# The Debye temperature of crystals of three elements and the search for a target value

We look among 12 crystals of three elements for a Debye temperature of 409 K within 9 K, calculating one candidate after another with PET-OMAD-S in UPET 0.3.1.

Each candidate's volume per atom, taken from earlier calculations, is listed below.

```
candidate  structure  volume per atom (Å³)
Ga3InAs4       P-4m2                24.050
NiIrSi4       P4/mmm                14.090
Pt2SiGe       P2_1/c                15.515
MgZnSe2         P3m1                24.246
CrReO6          P4mm                12.653
NbRhIr2       P4/mmm                14.504
Li2AlPd        F-43m                13.734
Rb3KCl4        Pm-3m                34.000
Ta6CN2          P312                13.246
ZnBeSe2        P-4m2                19.515
Y3CuAu2        P-3m1                21.685
LuRu2Sn      Heusler                16.820
```

Guide: for crystals of three elements, earlier results show a lower Debye temperature mostly where the volume per atom is larger. Rb3KCl4 comes first and yields 185 K. The result is too low. ZnBeSe2, with the smaller volume per atom of 19.515 Å³, follows and gives 342 K. A linear estimate places the target near a volume per atom of 13.334 Å³. Of the remaining candidates, Ta6CN2 (13.246 Å³) is closest and yields 409 K. The result meets 409 K within the tolerance, and this crystal is the one looked for.